**Finding the biaxial strain in the (001) plane that sets the strain normal to the plane of CsKH2F4 (I422)**

At what biaxial strain in the (001) plane does the strain normal to the plane of CsKH2F4 (I422) reach 1.205 %, to within 0.100 %? We answer this with calculations using r2SCAN in GPAW 26.7.0. Runs are available at -1.5, -0.75, +0.75 and +1.5 % only, so the answer must be sought among these settings.

The opening run is made at -0.75 %, and it returns 0.591 %. As the current value is too low and a crystal that is stretched in a plane usually gets thinner across it, the search moves to -1.5 %. This gives 1.201 %. We are within the tolerance, so the search is complete.